### Which of the crystals that contain phosphorus has the bulk modulus we want?

I look among 11 crystals that contain phosphorus for one with a bulk modulus of 56 GPa, within 4 GPa. Each candidate is calculated separately with MACE-MPA-0 in MACE 0.3.16.

Earlier calculations give the mean nearest-neighbour distance for each candidate, as listed here.

```
candidate	structure	mean nearest-neighbour distance (Å)
In7Sb3P4	R3m	2.6467
Ag6AsPO6	R3	1.9732
Al2In3As3P2	R3m	2.5110
RuAsP	Pmn2_1	2.3599
WMoSbAsP2	Pm	2.4410
VCrP2	Imm2	2.3420
Al3BiAsP	Imm2	2.4829
Zn3SiGe2P6	C2	2.3361
Mn3Fe3SbP2	P-6	2.3399
Ga2In2SbAs2P	Pmm2	2.5337
Ga2In2AsP3	Cmm2	2.4692
```

I choose the candidates using a trend from earlier results: among crystals that contain phosphorus, the bulk modulus is mostly lower where the mean nearest-neighbour distance is larger.

1. The first candidate is Al3BiAsP, and its bulk modulus comes out as 66 GPa.
2. Too high. The next candidate should have a larger mean nearest-neighbour distance, so I pick Al2In3As3P2 (2.5110 Å), which gives 66 GPa.
3. Since the value is too high, I move to Ga2In2SbAs2P, whose mean nearest-neighbour distance is larger at 2.5337 Å. The result is 54 GPa.

That fits 56 GPa within the tolerance, and the search ends after three runs.